To establish the thickness of a film with (110) faces that gives BN (zinc blende) an ionisation energy of 7.631 eV (tolerance 0.009 eV), a series of HSE06@PBE calculations was performed with GPAW. The crystal structures used in these calculations had previously been relaxed with PBE. Runs are available at 5.1, 9, 12.8 and 16.7 Å and at no other settings.

At 12.8 Å, the initial run gave a value of 7.602 eV.

The result lies below the target. To establish the trend, a second point was calculated at 5.1 Å, giving 7.431 eV.

As the result moved the wrong way, the next point was chosen on the opposite side, at 16.7 Å, where the value was 7.625 eV.

The result is within the tolerance, and no further runs were needed. In total the search took three runs.